We used VASP 6.6.1 with PBEsol to work out which biaxial strain in the (001) plane gave Ga6Sb5As (Cm) a mean nearest-neighbour distance of 2.5774 Å, allowing 0.0009 Å either way. Only the settings -1, -0.5, 0, +0.5 and +1 % are admissible for the calculations.

The first run, at 0 %, gave 2.5819 Å.

At this point the value was too high. We knew that stretching a crystal usually moves its atoms apart, so we moved to -1 %, which gave 2.5727 Å.

Joining the last two results with a straight line pointed to about -0.49 % for the target. The run at -0.5 %, the nearest available setting, gave 2.5774 Å.

So we had hit the target within the tolerance and stopped.